The task is to find, among 11 crystals that contain rhenium, a crystal whose formation energy is -1.581 eV/atom, with a tolerance of 0.090 eV/atom. Each candidate is calculated in turn using r2SCAN in VASP.

Each candidate's mean nearest-neighbour distance, known from earlier work of this kind, is given in the table that follows.

```
candidate          mean nearest-neighbour distance (Å)
InAgRe2 (P4/mmm)                                 2.736
TaReW2 (F-43m)                                   2.753
ReW7 (P-4m2)                                     2.594
Na3Li2ReO6 (C2)                                  2.010
TaReWP3 (Cm)                                     2.444
Na5ReO6 (C2/m)                                   2.069
NbReW (Cmmm)                                     2.719
Re3Si (Pm-3n)                                    2.490
LiRePb2O6 (Fm-3m)                                2.089
YRe2SiC (Cmcm)                                   2.202
ReW2 (Fmmm)                                      2.712
```

For crystals that contain rhenium, previous results indicate that the formation energy is mostly higher where the mean nearest-neighbour distance is larger. The search makes use of this when choosing the next crystal. The first candidate is Na5ReO6, whose formation energy comes out as -1.914 eV/atom. That is too low, so the next candidate is a crystal with a larger mean nearest-neighbour distance: YRe2SiC, whose mean nearest-neighbour distance is 2.202 Å. It gives -0.561 eV/atom. From the last two results, a straight line suggests a mean nearest-neighbour distance of about 2.102 Å. The remaining candidate closest to this is LiRePb2O6 (2.089 Å), giving -1.633 eV/atom. This crystal meets the requirement, and the search is complete.